In this example, the pressure is sought at which the band gap of HC2 (P2_1/c) reaches 1.88 eV, within 0.02 eV. The question is answered by calculations with rVV10 in VASP 6.6.1. For this question, the settings at which runs can be carried out are 0, 2, 4 and 6 GPa, and no others.

To begin with, a calculation is made at 2 GPa. It gives 2.09 eV. So far the value is too high. One run is not enough to show which way to go, so the calculation is repeated at 4 GPa, giving 2.00 eV. By a linear estimate through the last two points, about 6.7 GPa would be needed. The run is therefore made at 6 GPa, the nearest available setting, and gives 1.89 eV. The result is close enough to the target, 1.88 eV, and no further runs are needed. In total, three runs were made.